A search among films that contain sulfur for a given electron affinity

Which of 12 films that contain sulfur has an electron affinity of 3.4 eV, within 0.1 eV? The electron affinity is calculated with revTPSS in VASP, one candidate at a time. The geometries come from a prior relaxation with r2SCAN. The candidates and their band gaps, as obtained in earlier calculations, are as follows.

\begin{tabular}{lrrr}
\hline
candidate & crystal structure & film & band gap (eV) \\
\hline
BPS4(100) & I-4 & 13.2 Å & 2.323 \\
CdHgS2(110) & Pmn2\_1 & 14.6 Å & 1.025 \\
CsCSN(100) & Pnma & 7.9 Å & 4.423 \\
Mg4Se3S(11-20) & P-6m2 & 11.1 Å & 2.545 \\
Cd2SeS(100) & Pmn2\_1 & 4.3 Å & 2.196 \\
TiSnS4(110) & Imma & 5.0 Å & 1.027 \\
SrS(001) & rock salt & 17.9 Å & 2.534 \\
PbSO3(010) & P2\_1/m & 8.0 Å & 2.725 \\
Cd3Se2S(010) & Cmc2\_1 & 11.0 Å & 1.425 \\
PbS(001) & rock salt & 9.0 Å & 1.077 \\
Pb3Se2S(001) & Immm & 19.2 Å & 0.310 \\
Pb5SeS4(100) & C2/m & 6.2 Å & 0.784 \\
\hline
\end{tabular}

The search draws on a trend seen earlier for films that contain sulfur: a larger band gap mostly comes with a smaller electron affinity.

The first candidate is Mg4Se3S(11-20), with an electron affinity of 2.9 eV. To bring the value up, BPS4(100) is chosen for its smaller band gap of 2.323 eV. It yields 3.3 eV. The search therefore ends: this is the crystal sought.